At which strain along [010] under uniaxial stress does the mean nearest-neighbour distance of TiSi (Pnma) reach 2.4443 Å, within 0.0009 Å? Calculations with LDA in GPAW can answer this. Runs were possible at a fixed set of settings only. These were -1, 0, +1 and +2 %.

A first calculation at 0 % gives 2.4502 Å. It is known that stretching a crystal usually moves its atoms apart. With the value too high, the search turns to −1 %. The result there is 2.4447 Å. This is close enough to the target of 2.4443 Å. The search stops after two runs.